Step by step: reaching a chosen density in Hf4N3 (I4/mmm) by changing the share of N replaced by C

Our question is simple to state: what share of N replaced by C brings the density of Hf4N3 (I4/mmm) to 13.5 g/cm³, to within 0.1 g/cm³? Calculations with PET-OMat-S in UPET 0.3.1 will tell us. Runs are available at 0, 33.3, 66.7, 83.3 and 100 % and at no other settings.

A first calculation at 66.7 % yields 12.8 g/cm³. The value is below the target, but a single run does not show the direction. A second run at 83.3 % gives 12.6 g/cm³.

A linear estimate from the last two runs points to about 9 %. The nearest setting available is 0 %, and there the result is 13.5 g/cm³. We are now close enough to the target of 13.5 g/cm³, and the search is complete after three runs.